The question addressed was at which biaxial strain in the (001) plane the density of TaNb3As2P2 (Cm) attains 8.439 g/cm³, within 0.020 g/cm³. It was answered by PBEsol calculations performed with GPAW 26.7.0. No runs can be carried out except at -2, -1, 0, +1 and +2 %.

At -1 %, a value of 8.632 g/cm³ was obtained in the first run. A value that is too high has been obtained up to this point. Since stretching a crystal usually lowers its density, the setting 0 % is selected next, and the result is 8.538 g/cm³. According to a straight line through the last two runs, the target lies at about +1.1 %. The closest setting available, +1 %, gave 8.443 g/cm³. This lies within the tolerance, and the search is ended.